This search aimed to find, among 10 crystals of space group Pnma, one whose band gap came within 0.200 eV of 3.440 eV. Each candidate was calculated in turn with PBEsol using Quantum ESPRESSO 7.5. The formation energy of each candidate was already known from earlier calculations and is listed below.

```
candidate  formation energy (eV/atom)
CrPbO4                          -1.70
Ni2Ge                           -0.36
LiCdPO4                         -2.11
YNi                             -0.41
CsCSN                           -0.46
Al2SiO5                         -3.01
LiHgPO4                         -1.81
RbCaI3                          -1.78
LiZnPO4                         -2.18
Pd2Ge                           -0.57
```

Earlier results for crystals of space group Pnma showed that those with a higher formation energy mostly had a smaller band gap, and this guided the choice of candidates. Starting with YNi, the band gap was found to be 0.000 eV. This was too low, so a crystal with a lower formation energy was tried next: LiCdPO4, with a formation energy of -2.11 eV/atom. It gave 3.310 eV. The search therefore ended with this crystal, which came within the tolerance of the target.